Share of Si replaced by Sn and the volume per atom of Si (diamond)

At which share of Si replaced by Sn does the volume per atom of Si (diamond) reach 30.40 Å³, within 0.80 Å³? This is answered by calculations with PET-OMat-S in UPET. The setting can take only the values 0, 37.5, 62.5, 87.5 and 100 %, and each run uses one of these.

The search starts at 0 %. The result there is 20.42 Å³.

Since the first run sat at the end of the available range and fell short of the target, the remaining candidates all lie on one side. 62.5 % is taken next and yields 30.04 Å³.

The result lies within the tolerance of the target value, and the search stops after two runs.